At which strain along [010] under uniaxial stress does NbVO5 (Pmn2_1) have a volume per atom of 13.70 Å³? A deviation of up to 0.01 Å³ is accepted. The search uses PET-OMat-S calculations run in UPET. No runs can be made at settings other than -3, -2, -1 and 0 %.

At 0 %, the first run gives 13.79 Å³.

Status: the value is too high. Known relation: stretching a crystal usually gives it more volume. Next setting: -2 %. Result: 13.60 Å³.

A straight line through the last two runs reaches the target at about -0.9 %. The nearest available setting is -1 %. It gives 13.69 Å³.

The target of 13.70 Å³ is met within the tolerance. The search stops here.